# Finding the pressure that gives GaN (wurtzite) the lattice parameter c we want

Our task is to find the pressure at which GaN (wurtzite) has a lattice parameter c of 5.135 Å, within 0.005 Å. We shall do this by running PBEsol calculations in VASP 6.6.1. Only the following settings are available for the runs: 0, 3, 6, 9 and 12 GPa.

The first run, at 0 GPa, gives 5.184 Å.

With the value currently too high, we can use the fact that pressure usually shortens the lattice parameters. This points us to 6 GPa, which gives 5.133 Å.

This is within the tolerance, so the search ends here.

For the record, interpolation between the runs puts exactly 5.135 Å at about 5.76 GPa.